### Crystals of space group Pm screened by volume per atom

Among 11 crystals of space group Pm, one with a volume per atom of 17.33 Å³, within 0.40 Å³, was sought. Each candidate was calculated in turn with PBE in VASP 6.6.1.

Known values of mean atomic mass for the candidates are listed below.

```
candidate      mean atomic mass (u)
SiGeSn4As8                       84
Zr2TiNiSi4                       50
Si16Ge2SnPb                      46
V9Ga3InCo3                       60
NiPdPt6Si8                       98
Ti4NiPt3Si8                      66
CoNi6IrSi4Ge4                    63
CoPdSiGe                         67
Al2BiAsO6                        43
Cr3SbAs2                         71
ScGa2BN4                         31
```

The choice of the next candidate was guided by earlier results for crystals of space group Pm: in these, a higher mean atomic mass was mostly found together with a larger volume per atom.

The first calculation, for ScGa2BN4, gave a volume per atom of 10.74 Å³.

The result was below the target, and the next candidate was chosen with a higher mean atomic mass. This was Zr2TiNiSi4 (50 u), which gave 15.63 Å³.

A straight line through the last two results put the target at a mean atomic mass of about 57 u. Of the crystals left, V9Ga3InCo3 came nearest (60 u), and it gave 13.41 Å³.

Contrary to the rule of thumb, V9Ga3InCo3 took the value further from the target. The mean atomic mass alone did not decide the outcome, and the search went on. Being too low, this pointed to a crystal with a higher mean atomic mass. The choice was Cr3SbAs2, with 71 u, and it gave 17.31 Å³.

The value was within the tolerance, so this crystal was taken as the result of the search.